### Finding the share of Ga replaced by In at which GaCuO2 (R-3m) reaches a target bulk modulus

In this section I look for the share of Ga replaced by In that brings the bulk modulus of GaCuO2 (R-3m) to 150.4 GPa, within 2.0 GPa, with calculations done in UPET at the PET-OMAD-S level. Only the settings 0, 33.3, 66.7 and 100 % were available for the runs.

The search begins at 100 %, where the result is 132.2 GPa. A value below the target was obtained in the first run, which used a setting at one end of the range. The search is therefore continued on the one remaining side, with 66.7 %. The result is 141.5 GPa. From a linear estimate based on the last two runs, the target should be reached at about 35 %. Running at the nearest available setting, 33.3 %, gives 150.7 GPa. This is close enough to the target of 150.4 GPa, so the search ended after three runs.